The task is to find one of 14 films that contain indium whose surface energy is 0.377 J/m², within 0.040 J/m². The surface energy is obtained from calculations with SevenNet-l3i5 in SevenNet, made for a single candidate at a time.

Earlier calculations provide the mean nearest-neighbour distance for every candidate, as collected below.

| candidate | crystal structure | film | mean nearest-neighbour distance (Å) |
|---|---|---|---|
| Sc3GaIn2N6(100) | C2/m | 4.8 Å | 2.1433 |
| Ga5InAs6(10-10) | P31m | 18.2 Å | 2.4833 |
| AlIn2As3(11-20) | P3m1 | 6.4 Å | 2.5716 |
| AlGa2In3P6(100) | C2 | 12.0 Å | 2.4210 |
| In2O3(0001) | R-3c | 7.3 Å | 2.0870 |
| AlGaInN3(100) | P2_1 | 14.7 Å | 1.9460 |
| Ga2In3AsP4(11-20) | R3m | 8.2 Å | 2.4492 |
| In2CO(11-20) | R3m | 7.4 Å | 2.1381 |
| InTe(101) | I4/mcm | 8.3 Å | 2.9229 |
| Ga2In2SbAs3(010) | Cm | 6.3 Å | 2.5576 |
| In2Si2O7(110) | C2/m | 10.5 Å | 1.7359 |
| InAlN2(11-20) | P3m1 | 10.0 Å | 1.9370 |
| In4SeS5(100) | C2 | 4.9 Å | 2.5878 |
| LaInCu2O4(010) | C2/m | 7.3 Å | 1.9203 |

Earlier results for films that contain indium show that those with a larger mean nearest-neighbour distance mostly have a lower surface energy. This guides the choice among the candidates. Taking InAlN2(11-20) as the first candidate, we obtain a surface energy of 1.164 J/m². This is too high, so a crystal with a larger mean nearest-neighbour distance comes next: Ga2In2SbAs3(010), whose mean nearest-neighbour distance is 2.5576 Å. It gives 0.394 J/m². This is the crystal that was sought, and the search ends here.